Here we search for the share of Hf replaced by Zr that gives Hf3N2 (R-3m) a lattice parameter c of 8.0124 Å, with a tolerance of 0.0050 Å, by running PBE calculations in VASP 6.6.1. Runs are available at 0, 16.7, 66.7, 83.3 and 100 % and at no other settings.

The first run, at 16.7 %, gives 8.0234 Å. We are above the target, so we need a second point to see the trend. At 83.3 % we get 8.0819 Å.

From a linear estimate through the last two runs we get about 4 %, so we run at the nearest available setting, 0 %. It gives 8.0000 Å. None of the available settings gives a result within the tolerance. The target of 8.0124 Å falls between the results for 0 % and 16.7 %, which are neighbours. The closest is 16.7 %, with 8.0234 Å. Linear interpolation between the two results suggests the target would be met at about 9 %.